We search 13 crystals of space group P1 for one with a band gap of 0.6 eV to within 0.1 eV. Candidates are calculated one after another using PBE in GPAW. Values of the formation energy are already available for all candidates from earlier calculations and are summarized in the following table.

\begin{tabular}{lr}
\hline
candidate & formation energy (eV/atom) \\
\hline
Al3In5O12 & -1.994 \\
AlInP6O18 & -2.117 \\
MgW2P2O10 & -1.973 \\
ZrSi2GeN4O2 & -1.347 \\
Nb4AsP3 & -0.953 \\
Cs2Ga2Te3S & -0.818 \\
TiSi2GeN4O2 & -1.313 \\
HfSi2GeN4O2 & -1.323 \\
AlGa3Sb2As2 & -0.242 \\
Mg4Hf2SiSnN8 & -0.969 \\
Ga2Se2S & -0.613 \\
GaInAs2 & -0.287 \\
NaAgBi2P4Se12 & -0.261 \\
\hline
\end{tabular}

The choice of the next candidate follows a tendency seen in earlier results for crystals of space group P1, where a higher formation energy mostly goes with a smaller band gap. The first candidate is Cs2Ga2Te3S, with a band gap of 1.7 eV. The result lies above the target. Moving to a higher formation energy, we calculate GaInAs2 (formation energy −0.287 eV/atom) and find 0.0 eV. A straight line through the last two results puts the target at a formation energy of about −0.474 eV/atom. Of the crystals left, Ga2Se2S comes nearest, with −0.613 eV/atom, and gives 1.1 eV. The search ends here without a match for the target of 0.6 eV. The results obtained so far, read alongside the guiding rule, indicate that the wanted crystal should have a formation energy between −0.613 eV/atom and −0.287 eV/atom. No candidate that remains untried has a formation energy in this interval. Of the crystals computed, Ga2Se2S came closest, with a value of 1.1 eV.